Choosing the biaxial strain in the (001) plane for a desired volume per atom in Ba2IrO4 (I4/mmm)

The target is a volume per atom of 15.919 Å³ for Ba2IrO4 (I4/mmm), with a tolerance of 0.040 Å³, and the setting to be varied is the biaxial strain in the (001) plane. The calculations are done with rev-vdW-DF2 in CP2K. The calculations are possible at the settings -2, -1, 0, +1 and +2 % and at no others.

Starting at 0 %, the calculation returns 15.694 Å³.
So far the value is too low. Since stretching a crystal usually gives it more volume, the next setting should lie on the side that corrects this, and +2 % was chosen. It gave 16.144 Å³.
A linear estimate from the last two points puts the target at roughly +1.0 %. The next run is therefore made at +1 %, the nearest available setting, and gives 15.916 Å³.
The value now agrees with the target of 15.919 Å³ within the tolerance, and the search is complete after three runs.